**Tuning the band gap of InAlSb2 (R3m) by shear strain between [11-20] and [0001]**

Target: a band gap of 0.280 eV ± 0.006 eV for InAlSb2 (R3m). Parameter varied: shear strain between [11-20] and [0001]. Method: PBE+D3, CP2K 2026.2. Only the settings 0, +2.25, +4.5 and +6.75 % are available for the calculations.

An initial run at 0 % returns 0.302 eV. The first run used an end setting of the range and its result was too high, so only settings on one side remain. The next is +4.5 %, which gives 0.243 eV.

A straight line through the last two runs reaches the target at about +1.7 %. The nearest available setting is +2.25 %, which gives 0.283 eV. This is within the tolerance, and the search ends.